**Minimum optical phonon frequency of Al2CoNi (P4/mmm) as a function of biaxial strain in the (100) plane**

We seek the biaxial strain in the (100) plane at which Al2CoNi (P4/mmm) has a minimum optical phonon frequency of 190.09 cm⁻¹, to within 0.90 cm⁻¹. The minimum optical phonon frequency is calculated with PBEsol using VASP. Consider only -1.2, 0, +1.2 and +2.4 %, since runs at any other setting are not possible here.

A first calculation at 0 % gives 187.29 cm⁻¹. The first value lies below the target. A second run at +1.2 % is needed to find the direction, and it yields 179.92 cm⁻¹. We reverse direction and calculate at -1.2 %, obtaining 190.32 cm⁻¹. This meets the target of 190.09 cm⁻¹ within the tolerance. The search ends after three runs. Interpolated between the runs, the setting for exactly 190.09 cm⁻¹ is about -1.11 %.